**The band gap of crystals that contain indium and how to select by it**

Which of 13 crystals that contain indium has a band gap of 1.24 eV, to within 0.06 eV? We calculate the band gap for one candidate at a time, using r2SCAN in GPAW. Each candidate is listed below together with its mean atomic mass, which is known beforehand.

```
candidate     structure  mean atomic mass (u)
In6Au2Sn          P-3m1                133.51
GaInCu2O4         P-3m1                 46.95
ZnIn2Te2Se2        Fmm2                101.17
InPd2Sb          Pmn2_1                112.36
AlIn2Sb2As        I-4m2                 95.84
InGe4Bi3Te10         Pm                128.24
In3Bi             Fm-3m                138.36
In2AsP             Ima2                 83.88
In2Ni3Bi2          C2/m                117.67
LiIn          CsCl type                 60.88
Y2Sc3In3N8           Pm                 48.07
Sc3AlIn3N7           Cm                 43.17
Sc2InN3           P-3m1                 41.13
```

Earlier results for crystals that contain indium show that mean atomic mass and band gap mostly move in opposite directions, so that a higher mean atomic mass tends to go with a smaller value of band gap. We use this to guide the choice among the candidates.

For Sc3AlIn3N7, our first candidate, the result is 1.72 eV.

We are above the target and therefore move to a higher mean atomic mass. For LiIn, at 60.88 u, we find 0.00 eV.

From a linear estimate through the last two results, the target should lie at a mean atomic mass near 48.11 u. Of the candidates still open, Y2Sc3In3N8 at 48.07 u is nearest. It gives 1.28 eV.

We have therefore found the crystal we were looking for, after three runs in total.